Calculations with r2SCAN, run in the unnamed code, are used to find the share of Sr replaced by Ca at which Sr3V2O7 (I4/mmm) has a density of 4.8 g/cm³ to within 0.1 g/cm³. Calculations are restricted to 0, 33.3, 50, 83.3 and 100 %, with no values in between.

A first run at 83.3 % yields 4.3 g/cm³.

The result falls short of the target. To find the direction, a second run is made at 50 %, which gives 4.8 g/cm³.

The result is close enough to the target, and no further runs are needed.